In this example we search among 12 crystals that contain nickel. The goal is a longitudinal speed of sound of 4.92 km/s, within 0.06 km/s. We run MACE-MPA-0 calculations in MACE 0.3.16, one candidate after another. We already know the mean atomic mass of each candidate. They are shown in the table below.

| candidate | mean atomic mass (u) |
|---|---|
| FeNi6Pt (Fm-3m) | 75.4 |
| CoNi3Pd2 (C2) | 74.6 |
| FeNi2 (Pmmm) | 57.7 |
| Ni2PdPtGe4 (Pm) | 88.7 |
| Ni3RuSi8 (P4/mmm) | 41.8 |
| Co2NiCu3Ir2 (P2) | 94.0 |
| Co2Ni3Cu (Cm) | 59.6 |
| CoNiIr2Si4 (Pm) | 76.8 |
| YVNi2Sn2 (R3m) | 82.4 |
| CoNi2Pd (Cmmm) | 70.7 |
| Fe2CoNi4Pt (Pmm2) | 75.1 |
| Mn5Co3NiPt (P4mm) | 70.5 |

We can use earlier results for crystals that contain nickel. In these, a higher mean atomic mass usually comes with a lower longitudinal speed of sound. So the mean atomic mass helps us choose. The first candidate is Fe2CoNi4Pt. Its longitudinal speed of sound comes out as 5.69 km/s. The target is lower than this. We move to a crystal with a higher mean atomic mass. That is Co2NiCu3Ir2, at 94.0 u. The result is 4.92 km/s. Here we have found the crystal we were looking for. No more candidates need checking.